Here we're looking for the biaxial strain in the (10-10) plane that gives SrRu2O6 (P-31m) a strain normal to the plane of -1.34 %, within 0.10 %. The calculations are done with GAM in VASP. The runs are limited to -1.6, -0.8, +0.8 and +1.6 %, with nothing in between.

At -1.6 %, the result is 1.39 %.

We know that a crystal that is stretched in a plane usually gets thinner across it. With the current value too high, the sensible next step is -0.8 %, and that gives 0.70 %.

The linear estimate from the last two runs puts the target at about +1.57 %. At +1.6 %, the nearest option, we get -1.35 %.

That lands inside the tolerance around the target of -1.34 %, so we stop.